This section determines, by HSE06 calculations in the unnamed code, the strain along [001] under uniaxial stress that brings the volume per atom of VPt (Pmma) to 13.89 Å³ within 0.01 Å³. Runs can be performed at 0, +1.5, +3 and +4.5 %, and at no other setting.

A first calculation at 0 % returns 13.81 Å³. The setting +1.5 % is chosen next, since the value so far is too low and stretching a crystal usually gives it more volume. The calculation at +1.5 % gives 13.89 Å³. With this result the target of 13.89 Å³ is reached within the tolerance, and the search stops.